The question considered here is which share of Ca replaced by Cd brings the Young's modulus of CaF2 (fluorite) to 81.0 GPa, to within 1.0 GPa. It is answered by calculations in UPET 0.3.1 with PET-OMAD-S. Runs were possible at 0, 25, 50, 75 and 100 % only, and the discussion below is confined to these settings.

Beginning at 75 %, the first run returns 84.5 GPa. Because the value is too high and one run does not show which way to move, a second setting, 25 %, is tried. The result there is 100.1 GPa.

The last step moved the value in the wrong direction. The next calculation is therefore made on the other side, at 100 %, and gives 78.3 GPa. A linear interpolation between the results for 75 % and 100 % suggests that the target of 81.0 GPa would be reached at approximately 89 %. These two settings are neighbours, however, and neither yields a result within the tolerance, so the search ends without a match. The closer of them is 100 %, with 78.3 GPa.

In summary, the complete sequence of runs is set out in the following table.

| share replaced (%) | Young's modulus (GPa) |
|---|---|
| 75 | 84.5 |
| 25 | 100.1 |
| 100 | 78.3 |